Locating the uniaxial strain along x at which TlBiS2 (R-3m) reaches the wanted volume per atom

At which uniaxial strain along x does the volume per atom of TlBiS2 (R-3m) come to 26.23 Å³, within 0.03 Å³? We answer this with PBEsol runs in the unnamed plane-wave code. The only settings we can calculate are 0, +0.6, +1.2, +1.8, +2.4 and +3 %.

We begin with 0 %, which yields 26.13 Å³. We know that stretching a crystal usually gives it more volume. With the value too low, the next setting is +1.8 %, and it returns 26.60 Å³. We fit a straight line to the last two runs, which hits the target near +0.38 %. The run at +0.6 %, closest to that, gives 26.29 Å³. The search ends here without a setting that fits. Results for 0 % and +0.6 % lie on either side of 26.23 Å³, and neither is close enough. Of the two, +0.6 % is closest, giving 26.29 Å³. Interpolating linearly between them gives about +0.38 %.

Here are the runs from this entry, in the order they ran.

| strain (%) | volume per atom (Å³) |
|---|---|
| 0 | 26.13 |
| 1.8 | 26.60 |
| 0.6 | 26.29 |